### Finding the pressure that gives SiO2 (P3_221) the wanted band gap

At which pressure does the band gap of SiO2 (P3_221) come to 6.740 eV, within 0.050 eV? Calculations with MS2 in VASP answer this. Before these calculations, the structures had been relaxed with another method, r2SCAN. Keep in mind that calculations are possible at 0, 4, 8 and 12 GPa only.

Starting at 12 GPa, the result is 7.009 eV. Since the starting setting was an extreme one and its result came out too high, the search can only move in one direction. Trying 8 GPa gives 6.846 eV. A straight line through the last two runs reaches the target at about 5.4 GPa. The nearest available setting is 4 GPa, which gives 6.618 eV. Between the neighbouring settings 4 GPa and 8 GPa, the results bracket 6.740 eV, yet both miss the tolerance. Of the two, 8 GPa comes closest with 6.846 eV. Interpolating linearly, the target would be reached near 6.1 GPa.